**Finding the biaxial strain in the (0001) plane at which NaInO2 (R-3m) reaches a target density**

At which biaxial strain in the (0001) plane does the density of NaInO2 (R-3m) reach 5.17 g/cm³, within 0.01 g/cm³? Calculations with SevenNet-l3i5 in SevenNet answer this. Calculations can be done at 0, +1.2, +2.4 and +3.6 % and at no other setting.

A first calculation at 0 % yields 5.44 g/cm³. It is known that stretching a crystal usually lowers its density. With the current value too high, the search continues at +1.2 %, which yields 5.35 g/cm³. A straight line through the last two runs reaches the target at about +3.6 %. The nearest setting available is +3.6 %, which gives 5.17 g/cm³. This is within the tolerance, and the search ends.